Density of states near the Fermi level of crystals that contain cadmium: search for a target value

This search looked among 10 crystals that contain cadmium for one with a density of states near the Fermi level of 0.29 states/eV per atom, within 0.04 states/eV per atom, calculating one candidate after another with RPBE in SIESTA 5.4.2.

The table below lists the mean nearest-neighbour distance of each candidate, taken from earlier calculations.

| candidate | structure | mean nearest-neighbour distance (Å) |
|---|---|---|
| CdAu4 | R-3m | 2.984 |
| Cd3SeC | Pmmm | 2.433 |
| MgCd3 | P-6m2 | 3.114 |
| Cd3TeC | Pmmm | 2.480 |
| CdNiPCl | I-4m2 | 2.506 |
| ScCd | CsCl type | 3.096 |
| InCd3As2P | P-6m2 | 2.734 |
| La2CdSn | Amm2 | 3.223 |
| La2CdGe | Amm2 | 3.091 |
| La2GaCd | Amm2 | 3.160 |

The candidates were ordered using earlier results for crystals that contain cadmium: in those, a larger mean nearest-neighbour distance mostly meant a higher density of states near the Fermi level.

The search began with InCd3As2P, which gave 0.55 states/eV per atom. Being too high, the result pointed to a smaller mean nearest-neighbour distance. CdNiPCl (2.506 Å) was calculated next and gave 0.70 states/eV per atom. Against the rule of thumb, CdNiPCl took the result further from the target. The mean nearest-neighbour distance was clearly not the only factor, and the search continued. Since the value exceeded the target, Cd3SeC, with its smaller mean nearest-neighbour distance of 2.433 Å, was taken next, giving 0.15 states/eV per atom. A straight line through the last two results put the target at a mean nearest-neighbour distance of about 2.452 Å. Of the candidates left, Cd3TeC came nearest, at 2.480 Å, and gave 0.27 states/eV per atom. This was the crystal that was sought, and the search stopped after four runs.